The aim of this numerical experiment is to find the biaxial strain in the (001) plane at which the density of Al7GaAs8 (P-4m2) reaches 3.711 g/cm³, within 0.007 g/cm³, using PBE calculations in GPAW. Only the settings 0, +1, +2 and +3 % are admissible in the runs, which means that the search proceeds over these values alone.

The first run, at 0 %, gives 3.767 g/cm³. As the current result is too high and stretching a crystal usually lowers its density, the search continues on the side this indicates, with +2 %. That run gives 3.692 g/cm³. With the target between the outcomes at 0 % and +2 %, the search moves to +1 %, a setting between the two, where the result is 3.728 g/cm³. The search ends without a setting that satisfies the tolerance. Settings +1 % and +2 % are neighbours and their results enclose the target of 3.711 g/cm³, yet both miss it by more than allowed. Interpolating linearly between them places the target near +1.5 %, while the closest actual result, 3.728 g/cm³, belongs to +1 %.